# TaSn2Se3S3 (P3m1): determination of the pressure required for a specified volume per atom

At what pressure does TaSn2Se3S3 (P3m1) have a volume per atom of 22.22 Å³, within 0.04 Å³? This is determined by calculation, using PBE+D3(BJ) in VASP 6.6.1. Calculations can only be run at the following settings: 0, 0.5, 1 and 1.5 GPa.

The first run, at 0 GPa, gives 22.52 Å³. It is known that pressure lowers the volume per atom. As the present value is too high, the next run uses 1 GPa, which returns 21.92 Å³. On a linear estimate the target lies at roughly 0.50 GPa, so the next run was at 0.5 GPa. It gives 22.20 Å³. 0.5 GPa gives 22.20 Å³, which satisfies the target. In total, three runs were needed.